Which of 11 crystals of space group I-4 has a band gap of 1.444 eV, within 0.100 eV? The band gap is calculated for one candidate at a time with PBEsol in VASP 6.6.1. The table lists the formation energy of each candidate as obtained in earlier calculations.

```
candidate    formation energy (eV/atom)
Cu2HgSnSe4                        −0.26
KH2N                              −0.39
RbLaAu4O8                         −1.08
In2HgS4                           −0.46
BeAu2SnS4                         −0.31
GaCuSiSe4                         −0.44
Ga4InAs4P                         −0.30
ZnAlGaSiAs4                       −0.27
CaAl2S4                           −1.39
Cd2SiGeP4                         −0.15
AgSiBO4                           −2.11
```

Earlier results for crystals of space group I-4 show that those with a higher formation energy mostly have a smaller band gap, which guides the choice of candidates. The first candidate, Cd2SiGeP4, gives a band gap of 1.257 eV. Since the value is too low, Cu2HgSnSe4 follows, with its lower formation energy of −0.26 eV/atom. The result is 0.000 eV. Against the rule of thumb, Cu2HgSnSe4 lies further from the target, a sign that formation energy is not all that counts. To raise the result, CaAl2S4, with a lower formation energy of −1.39 eV/atom, is calculated next: 3.847 eV. The last two results, joined by a straight line, point to a formation energy near −0.68 eV/atom. Among those left, In2HgS4 at −0.46 eV/atom is closest, and it gives 1.065 eV. Too low, so the search turns to a lower formation energy, choosing RbLaAu4O8 (−1.08 eV/atom), which gives 1.459 eV. It is thus the crystal sought, found after five runs.